Determination of the biaxial strain in the (001) plane at which TiVPb2S6 (Pmm2) attains a specified mean nearest-neighbour distance

The mean nearest-neighbour distance of TiVPb2S6 (Pmm2) is to be brought to 2.3472 Å, within 0.0009 Å, by adjusting the biaxial strain in the (001) plane. Each run is an LDA calculation in the unnamed code. Only the settings -0.8, 0, +0.8 and +1.6 % may be used for the runs.

A first run at +1.6 % gives 2.3538 Å.

The value so far is too high. Since stretching a crystal usually moves its atoms apart, the next setting is +0.8 %, which gives 2.3473 Å.

The result meets the target within the tolerance, and the search stops here, after two runs.